The question addressed was which of 9 crystals that contain phosphorus attains a maximum zone-centre phonon frequency without LO shift of 391 cm⁻¹, within 4 cm⁻¹. The maximum zone-centre phonon frequency without LO shift was calculated successively for single candidates, using GFN1-xTB with tblite. From earlier calculations, the following values of bulk modulus are available for the candidates.

```json
[
  {"candidate": "Ga4SbAs2P (P-42m)", "bulk modulus (GPa)": 59},
  {"candidate": "Al4As2PN (P-42m)", "bulk modulus (GPa)": 73},
  {"candidate": "B4BiP3 (Amm2)", "bulk modulus (GPa)": 139},
  {"candidate": "Al7GaAs4P4 (Pmm2)", "bulk modulus (GPa)": 68},
  {"candidate": "In3AsP2 (Pmm2)", "bulk modulus (GPa)": 62},
  {"candidate": "Al3AsP2 (P3m1)", "bulk modulus (GPa)": 69},
  {"candidate": "Al2GaP3 (P3m1)", "bulk modulus (GPa)": 66},
  {"candidate": "In5As2P3 (C2)", "bulk modulus (GPa)": 61},
  {"candidate": "In4As3P (P-43m)", "bulk modulus (GPa)": 56}
]
```

The selection is guided by earlier results for crystals that contain phosphorus, in which a higher bulk modulus mostly went with a higher maximum zone-centre phonon frequency without LO shift.

The search was started with In4As3P. Its maximum zone-centre phonon frequency without LO shift was found to be 320 cm⁻¹. The value falls short of the target. Accordingly, Al7GaAs4P4, whose bulk modulus is higher at 68 GPa, was calculated next and yielded 396 cm⁻¹. A linear estimate from the last two results placed the target at a bulk modulus of about 67 GPa. The nearest candidate left was Al2GaP3 (66 GPa), which gave 390 cm⁻¹. This crystal is therefore the one that was sought, and the search is ended.